The target is a band gap of 0.499 eV, within 0.100 eV, among 11 crystals that contain zinc. The band gap is obtained for one candidate at a time from PBEsol+D3 calculations in GPAW. All values refer to crystal structures that had been relaxed with r2SCAN in an earlier step.

The mean atomic mass of each candidate is already known and is listed below.

| candidate | structure | mean atomic mass (u) |
|---|---|---|
| Mg3ZnGe2O8 | R-3m | 29.40 |
| ZnSiO3 | R3c | 28.29 |
| ZnCdHgS3 | P3m1 | 79.09 |
| Zn3HgTe2Se2 | P3m1 | 101.23 |
| MgZnCdTeSe2 | Cmc2_1 | 81.27 |
| ZnInBiTe | R3m | 129.19 |
| Zn3CdO4 | P-4m2 | 46.57 |
| MgZn5Se6 | Pmm2 | 68.75 |
| LuZnCuAs2 | P3m1 | 90.75 |
| Mg3ZnSi2O8 | R-3m | 23.03 |
| MgZn2O3 | I-4m2 | 33.84 |

Earlier results for crystals that contain zinc show that those with a higher mean atomic mass mostly have a smaller band gap. This guides the choice of candidates.

The search begins with Zn3HgTe2Se2, which gives 0.000 eV. Since the value is too low, a candidate with a lower mean atomic mass follows, namely LuZnCuAs2 with 90.75 u. The calculation gives 0.000 eV. This is too low, so a crystal with a lower mean atomic mass is taken next: ZnCdHgS3, whose mean atomic mass is 79.09 u. It gives 0.442 eV. The search is complete, since this crystal meets the target, 0.499 eV.